**The elastic constant C12 across crystals that contain selenium and how to locate a target value**

Which of these 14 crystals that contain selenium has an elastic constant C12 of 60.1 GPa, within 3.0 GPa? We calculate the elastic constant C12 with PBEsol in GPAW, one candidate at a time. For each candidate, the volume per atom is known from previous calculations. We list these values first.

```
candidate,volume per atom (Å³)
GaCuSe2 (I-42d),21.71
Hg2SeS (P-4m2),27.30
PdPtSe2 (P-3m1),18.16
Cs2GaInSe4 (I-42m),31.27
Zn2TeSe (P-4m2),24.97
AlTlSe2 (I4/mcm),25.18
Ge3Te2Se (I4/mmm),24.26
BeSe (wurtzite),16.99
ZrSe (NiAs type),19.21
SnPb2Se3 (P-3m1),27.59
LiZnPSe4 (I-4),24.21
Zn2CdSeS2 (I-4m2),21.97
ZnIn2Se4 (P-42m),26.41
Zn3Cd3Se2S4 (P3m1),22.92
```

For crystals that contain selenium, earlier results give a useful rule: the volume per atom and the elastic constant C12 mostly move in opposite directions, so a larger volume per atom points to a lower elastic constant C12. We let this guide the search.

The search starts at Zn2TeSe, and the elastic constant C12 we obtain is 27.1 GPa. That is too low, so we turn to a crystal with a smaller volume per atom: Zn2CdSeS2, with 21.97 Å³. It gives 35.8 GPa. We fell short, so next comes ZrSe, whose volume per atom of 19.21 Å³ is smaller. Its result is 91.8 GPa. A straight line through the last two results puts the target at a volume per atom of about 20.77 Å³. Of the candidates left, GaCuSe2 comes nearest, with 21.71 Å³, and it gives 59.2 GPa. This crystal meets the target of 60.1 GPa within the tolerance, so it is the one we were looking for. The search took four runs.